Candidates: 11 crystals that contain arsenic. Wanted: a maximum zone-centre phonon frequency without LO shift of 388 cm⁻¹, allowing 8 cm⁻¹. Each is calculated in turn with r2SCAN in the unnamed plane-wave code. The candidates and their mean nearest-neighbour distances, known from earlier runs:

<table>
<tr><th>candidate</th><th>structure</th><th>mean nearest-neighbour distance (Å)</th></tr>
<tr><td>Al4SbAsP2</td><td>I-42m</td><td>2.4412</td></tr>
<tr><td>AlGa3Bi2As2</td><td>Cmm2</td><td>2.5596</td></tr>
<tr><td>Ga3SbAs2</td><td>P3m1</td><td>2.4834</td></tr>
<tr><td>Ga5AsP4</td><td>I-4</td><td>2.3687</td></tr>
<tr><td>MgGeAsP</td><td>I2_12_12_1</td><td>2.4176</td></tr>
<tr><td>ZnInAsSe</td><td>R3m</td><td>2.4969</td></tr>
<tr><td>In2AsN</td><td>R3m</td><td>2.2968</td></tr>
<tr><td>BaCu2As2</td><td>I4/mmm</td><td>2.6405</td></tr>
<tr><td>Al2In4As5P</td><td>P3m1</td><td>2.5247</td></tr>
<tr><td>Cu3AsS4</td><td>P-43m</td><td>2.2739</td></tr>
<tr><td>WAs2</td><td>C2/m</td><td>2.5427</td></tr>
</table>

Earlier results for crystals that contain arsenic show that those with a larger mean nearest-neighbour distance mostly have a lower maximum zone-centre phonon frequency without LO shift. Used this to choose the next candidate. First candidate: MgGeAsP, maximum zone-centre phonon frequency without LO shift 366 cm⁻¹. Going to a smaller mean nearest-neighbour distance because the value is too low: Ga5AsP4, mean nearest-neighbour distance 2.3687 Å, result 389 cm⁻¹. This crystal meets the target of 388 cm⁻¹. Search ended after two runs.